**Strain along [1-100] under uniaxial stress required for a target uniaxial stress in Al3InC3 (P-6m2)**

The aim is the strain along [1-100] under uniaxial stress at which Al3InC3 (P-6m2) has a uniaxial stress of 1.672 GPa, within 0.200 GPa. Runs with PBEsol in VASP 6.6.1 are used to find it. Runs are available only at -1.5, -0.75, +0.75 and +1.5 %.

Starting at +0.75 % gives a value of 1.023 GPa. It is known that more stretching needs more tensile stress. The value so far being too low, +1.5 % was chosen next and gave 2.082 GPa. The search ends without a match. The target of 1.672 GPa lies between the results for +0.75 % and +1.5 %, which are adjacent settings. Neither is within the tolerance. The nearer one is +1.5 %, with 2.082 GPa, and linear interpolation puts the target at about +1.21 %.